The aim is to find the biaxial strain in the (001) plane that brings the volume per atom of HfTi3Si6Ge2 (P2) to 15.45 Å³, to within 0.03 Å³. Each run is a calculation with PBE in GPAW. Calculations are available only at -0.75, 0, +0.75 and +1.5 %.

The first run, at 0 %, gives 15.24 Å³. The value found up to this point is too low. Stretching a crystal usually gives it more volume, so the search moves to +1.5 %, where the result is 15.62 Å³. On a straight line through the last two runs, the target falls at roughly +0.83 %. The next run is therefore at +0.75 %, which gives 15.43 Å³. The search ends at +0.75 %, where the value of 15.43 Å³ meets the target, after three runs.